Determination of the share of As replaced by Sb required for a target volume per atom in CdSiAs2 (I-42d)

The share of As replaced by Sb at which the volume per atom of CdSiAs2 (I-42d) reaches 28.084 Å³, within 0.300 Å³, was determined from PBEsol calculations performed with VASP. The search is limited to the values 0, 25, 50, 75 and 100 %, at which calculations can be performed.

A first run at 100 % gave 29.857 Å³.
The first run sat at the edge of the available settings and exceeded the target. The search therefore moved inward to 50 %, where the result was 26.718 Å³.
Linear estimation from the last two runs gives approximately 72 %. The calculation was therefore performed at 75 %, the nearest setting available, and gave 28.231 Å³.
Agreement within the tolerance was thereby reached after three runs, and the search was ended.

The following table collects every run described in this section, in the sequence in which it was carried out.

| share replaced (%) | volume per atom (Å³) |
|---|---|
| 100 | 29.857 |
| 50 | 26.718 |
| 75 | 28.231 |